This study searches among 10 crystals of space group Pnma for one with a formation energy of -0.85 eV/atom, to within 0.10 eV/atom, calculating candidates one by one with LDA in CP2K 2026.2. Each candidate's mean atomic mass, which is already available, is given in the table below.

| candidate | mean atomic mass (u) |
|---|---|
| CuPS | 42 |
| SnS | 75 |
| CuPSe | 58 |
| TiCoSi | 45 |
| ZrO2 | 41 |
| SbAsSe3 | 87 |
| MgTiO3 | 24 |
| ZrGa | 80 |
| Sb2Te3 | 125 |
| AlNi | 43 |

The search is guided by a trend seen in earlier results for crystals of space group Pnma, where a higher mean atomic mass mostly comes with a higher formation energy.

We begin with SnS, for which the calculation gives -0.52 eV/atom. As the result exceeds the target, we turn to a crystal with a lower mean atomic mass, namely CuPSe (58 u), which yields -0.14 eV/atom. Against the rule of thumb, CuPSe gave a value further from the target. The mean atomic mass alone does not decide the outcome, and the search goes on. To bring the value down toward the target, we move to a lower mean atomic mass with ZrO2, whose mean atomic mass is 41 u. Its result is -3.54 eV/atom. A straight line through the last two results puts the target at a mean atomic mass of about 54 u. Of the crystals left, TiCoSi comes nearest (45 u), and it gives -0.86 eV/atom. This crystal meets the requirement, and the search is complete after four runs.